The mean nearest-neighbour distance of In2TeS (R-3m) should come to 2.8656 Å, within 0.0010 Å. Runs with PBEsol in GPAW 26.7.0 search for the pressure that gives it. Runs are possible only at 0, 0.5, 1 and 1.5 GPa.

The search starts at 0 GPa, which gives 2.8818 Å. The value so far is too high. Since pressure usually brings the atoms closer together, the next run uses 1 GPa, which gives 2.8653 Å.

This is within tolerance of the target, so the search ends. By interpolation between runs, the value 2.8656 Å falls at about 0.982 GPa.